The question was which of 9 crystals of space group I-4m2 had a maximum atomic spin moment of 2.87 μB, within 0.10 μB. The maximum atomic spin moment was calculated with PBEsol in GPAW, one candidate at a time. The crystal structures had been relaxed beforehand with PBE.

The density of states near the Fermi level of each candidate was known from earlier calculations and is listed in the following table.

```
candidate,DOS within 0.2 eV of the Fermi level (states/eV per atom)
Li2MnFeO4,0.47
CdCu2O3,1.00
LaMnCoGe2,0.86
MnFePt2,0.72
TiNbO4,0.61
FeCoPt2,0.92
Li2CrFeO4,0.60
CeCuAgGe2,1.46
Li2FeNiO4,0.53
```

The selection was guided by earlier results for crystals of space group I-4m2, in which the maximum atomic spin moment was mostly smaller where the density of states near the Fermi level was higher.

For CeCuAgGe2, the first candidate, the maximum atomic spin moment was 0.67 μB.

Since the result was too low, the search moved to FeCoPt2, a crystal with a lower density of states near the Fermi level of 0.92 states/eV per atom. Its value was 2.92 μB.

With this, the crystal in question had been found, and the search concluded.